Matching a wanted volume per atom among crystals that contain yttrium

The question is which of 9 crystals that contain yttrium has a volume per atom of 14.1 Å³, within 0.4 Å³. The volume per atom is calculated with MACE-MPA-0 in MACE, for one candidate at a time. The candidates and their known values of mean atomic mass are shown below.

```
candidate          mean atomic mass (u)
Y3SbP2 (Immm)                        75
YPt3 (Cu3Au type)                   169
CeLu2YO6 (R32)                       67
LuY3O6 (R3)                          54
La2LuYO6 (P2_1/c)                    64
LuYO3 (P3m1)                         62
NaYZr2O6 (Fm-3m)                     39
TmYAg2 (Heusler)                    118
YScO3 (P3m1)                         36
```

Earlier results for crystals that contain yttrium show that those with a higher mean atomic mass mostly have a larger volume per atom. This guides the choice.

First, LuY3O6 is calculated. The result is 14.6 Å³. This is too high. So the next candidate should have a lower mean atomic mass. It is NaYZr2O6, with a mean atomic mass of 39 u. It gives 14.2 Å³. That matches the target. No further crystal needs to be checked.